The task is to find which of 11 point defects in crystals that contain tellurium has a change in volume per atom of −2.1 %, within 0.1 %. We shall calculate the change in volume per atom with r2SCAN+D3(BJ) in VASP, taking one candidate after another. Earlier calculations provide the following values of the distance to the site's neighbours for the candidates.

| candidate | crystal structure | defect | mean distance to neighbours (Å) |
|---|---|---|---|
| Cd6TeS5 | P3m1 | 16.7% Li | 2.4818 |
| Ga4Te3Se | P3m1 | P-doped, cell of 32 atoms | 2.3326 |
| SnTeS | P3m1 | 25% Ga | 2.8882 |
| BiSbTe2Se | C2/m | 25% Br | 3.1346 |
| Hf2TeSeS2 | Pm | Y-doped, cell of 24 atoms | 2.8372 |
| Pt5Te2Se8 | P3m1 | Sb-doped, cell of 45 atoms | 2.6412 |
| W2TeSe2S | P3m1 | 12.5% P | 2.3723 |
| Ga2In2Te3S | P3m1 | Pb-doped, cell of 32 atoms | 2.9625 |
| GaTe | P6_3/mmc | S-doped, cell of 32 atoms | 2.4047 |
| TaWTeS3 | P3m1 | V-doped, cell of 24 atoms | 2.3940 |
| BiSbTe3 | R3m | 14.3% Pb | 3.2114 |

In earlier results for point defects in crystals that contain tellurium, the distance to the site's neighbours and the change in volume per atom mostly rise together, with a larger distance to the site's neighbours going with a larger change in volume per atom. This tells us which candidate to pick. We begin with BiSbTe2Se with 25% Br, which gives a change in volume per atom of 0.8 %. We are above the target, so we go to Sb-doped Pt5Te2Se8, whose distance to the site's neighbours is smaller at 2.6412 Å. This gives −0.5 %. Too high. Following the rule of thumb, we move to a smaller distance to the site's neighbours and try P-doped Ga4Te3Se (2.3326 Å), which gives −3.1 %. A straight line through the last two results puts the target at a distance to the site's neighbours of about 2.4513 Å. Of the crystals left, Cd6TeS5 with 16.7% Li comes nearest, with 2.4818 Å, and it gives −2.6 %. Let us take stock after four runs. The results and the rule we followed both point to distance to the site's neighbours between 2.4818 Å and 2.6412 Å for the crystal we are looking for. Unfortunately, no untried candidate lies in that window, and so we stop. For the record, Cd6TeS5 with 16.7% Li came closest, with −2.6 %.